Calculations with PBE in VASP were made, one candidate at a time, to find which of 16 crystals that contain lead had an elastic constant C13 of 74 GPa within 3 GPa. The table below lists the formation energy of each candidate, taken from earlier calculations.

| candidate | structure | formation energy (eV/atom) |
|---|---|---|
| Sc2SnPbO6 | R-3 | -2.3734 |
| Pb2SeS | P3m1 | -0.4796 |
| Si5Pb | P3m1 | 0.2455 |
| YPbPSe | P4/mmm | -0.9907 |
| SnPb3Te4 | P4/mmm | -0.3789 |
| SnPbBi2O6 | R-3 | -1.2705 |
| YPbPTe | P4/mmm | -0.7481 |
| TiPbSO2 | P4/mmm | -1.7323 |
| Pb2BrClF2 | P4mm | -1.7645 |
| TaPbAsO6 | P312 | -1.8661 |
| Cs2GePbCl6 | P4/mmm | -1.4398 |
| ZrSnPb2O6 | P4/mmm | -1.9166 |
| HfTiPb2O6 | P4mm | -2.4561 |
| TiAl2PbO6 | P4/mmm | -2.1909 |
| Ba2SnPbO6 | P4/mmm | -1.9117 |
| Pb3SeS2 | I4/mmm | -0.5451 |

Among crystals that contain lead, earlier results had shown that the elastic constant C13 was mostly lower where the formation energy was higher. The candidates were picked with this in mind.

1. The calculation for SnPbBi2O6, taken first, gave 24 GPa.
2. Since the value fell short of the target, HfTiPb2O6, with its lower formation energy of -2.4561 eV/atom, was taken next, giving 76 GPa.

That result was within the tolerance, and the search among the crystals ended with this one.